**Finding the biaxial strain in the (001) plane that gives TiWO5 (Pmn2_1) the wanted effective electron mass**

The question here is what biaxial strain in the (001) plane brings the effective electron mass of TiWO5 (Pmn2_1) to 0.91 mₑ, to within 0.01 mₑ. Calculations with PBE in VASP 6.6.1 answer it. For this check, the available settings are -1.6, 0, +0.8 and +1.6 %, so the answer has to come from one of those.

First run at 0 %: 0.82 mₑ. Below target. To see which way to go, the next run is at +0.8 %, with 0.90 mₑ. Close enough to the target of 0.91 mₑ. Done after two runs.